Out of 14 crystals that contain hafnium, one with a Young's modulus of 376 GPa is sought, within 10 GPa. Each candidate is calculated in turn with PET-OMat-S in UPET 0.3.1.

Earlier calculations give the formation energy for each candidate, as listed below.

| candidate | structure | formation energy (eV/atom) |
|---|---|---|
| HfNbSi2C4 | P3m1 | 0.050 |
| Hf3Co3SiGe2 | P-62m | -0.687 |
| Zr2HfCN2 | P3m1 | -1.567 |
| Hf2GaRh | Pmmm | -0.591 |
| HfTiC | Cmmm | -0.660 |
| HfCoRuSi2 | Cmme | -0.715 |
| Hf5TiCr2N8 | I4/mmm | -1.455 |
| HfIrSi2 | Pmn2_1 | -0.660 |
| HfVSiC | R3m | -0.523 |
| Sc2HfNbAg4 | Pmm2 | 0.011 |
| HfZn4Si2GeN8 | P1 | -0.692 |
| HfTi2N3 | I4/mmm | -1.783 |
| HfNiRuSi2 | I-4m2 | -0.720 |
| Hf2Nb4B2C3 | C2 | -0.675 |

The search relies on a trend seen in earlier results for crystals that contain hafnium. Those with a higher formation energy mostly have a lower Young's modulus.

For a start, HfCoRuSi2 is taken. Its Young's modulus is 214 GPa. The result is below the target. A crystal with a lower formation energy is next, Zr2HfCN2 at -1.567 eV/atom, and it gives 361 GPa. A linear estimate through the last two points gives a formation energy of about -1.654 eV/atom. The nearest candidate still untried is HfTi2N3, at -1.783 eV/atom, and it gives 371 GPa. That matches the target of 376 GPa, so this is the crystal sought. The search stops here.